Question: at which share of Ge replaced by Si does the lattice parameter a of GeSnO4 (I4_1md) reach 6.430 Å, within 0.004 Å? Answered by calculations with rigid-ion Morse in LAMMPS 22 Jul 2025. Only the settings 0, 25, 50, 75 and 100 % are available for calculation.

First run, at 75 %: 6.448 Å.

The value is too high. One run does not give the direction, so a second run follows at 50 %: 6.470 Å.

Estimate (straight line, last two runs): 95 %. Available setting closest to it: 100 %, with 6.428 Å.

This is within the tolerance, and the search ends.

Each run described above appears below, listed in the order it was made.

<table>
<tr><th>share replaced (%)</th><th>a (Å)</th></tr>
<tr><td>75</td><td>6.448</td></tr>
<tr><td>50</td><td>6.470</td></tr>
<tr><td>100</td><td>6.428</td></tr>
</table>